### Tuning the strain normal to the plane of Zr2HfCrN4 (R3m) through the biaxial strain in the (0001) plane

Our task concerns Zr2HfCrN4 (R3m). We look for the biaxial strain in the (0001) plane at which its strain normal to the plane is -1.5 %, within 0.2 %. The calculations use PBE and run in VASP 6.6.1. Keep in mind that only a few settings are available. They are -2, -1, +1 and +2 %.

At -2 %, the first calculation yields 1.7 %. The current value is too high. Here the physics helps, since a crystal that is stretched in a plane usually gets thinner across it. The next setting is therefore +1 %. It gives -0.8 %. Draw a straight line through the last two runs. It reaches the target at about +1.8 %. The nearest available setting is +2 %, which gives -1.6 %. We have hit the target within the tolerance. The search is over.